This part looks for the biaxial strain in the (0001) plane that gives GaAlAs2 (R3m) a density of 4.165 g/cm³, within 0.010 g/cm³. All runs use PBE in VASP 6.6.1. The settings we can compute are limited to 0, +1.2, +2.4 and +3.6 %.

To begin with, we calculate at 0 % and get 4.328 g/cm³. The value so far is too high. Since stretching a crystal usually lowers its density, the next setting to try is +1.2 %, which gave 4.248 g/cm³. A linear estimate based on the last two runs gives about +2.4 %. The closest available choice is +2.4 %, which yields 4.170 g/cm³. With that, the result is within the tolerance and the search is done.

To keep things easy to follow, all runs are collected below in the order they were done.

\begin{tabular}{lr}
\hline
strain (\%) & density (g/cm³) \\
\hline
0 & 4.328 \\
1.2 & 4.248 \\
2.4 & 4.170 \\
\hline
\end{tabular}